One candidate at a time, PBE calculations in VASP are used to find which of 11 crystals of space group C2 that contain germanium reaches a minimum direct gap of 1.01 eV, to within 0.10 eV. For every candidate the mean atomic mass is known beforehand. It is given below.

```
candidate   mean atomic mass (u)
SiGe3S8                     41.9
SiGeSn2O8                   38.8
GeTe4C                      99.2
MgGeSn2N4                   48.8
Zn2GeO3                     41.9
Hg4GeSnSe8                 116.1
GeO2                        34.9
Ti3GeO8                     28.7
Si9Ge5                      44.0
HfSiGe2O8                   40.0
SiGe3O8                     31.2
```

For crystals of space group C2 that contain germanium, a higher mean atomic mass has mostly been found together with a smaller minimum direct gap in earlier results. The next candidate was selected on this basis.

First run, SiGe3S8: minimum direct gap 2.04 eV. This is too high, so a crystal with a higher mean atomic mass is taken next: MgGeSn2N4, with 48.8 u. It gives 0.90 eV. A straight line through the last two results puts the target at a mean atomic mass of about 48.1 u. Of those left, Si9Ge5 comes nearest (44.0 u) and gives 0.94 eV. The crystal sought is therefore this one. No further candidates were examined.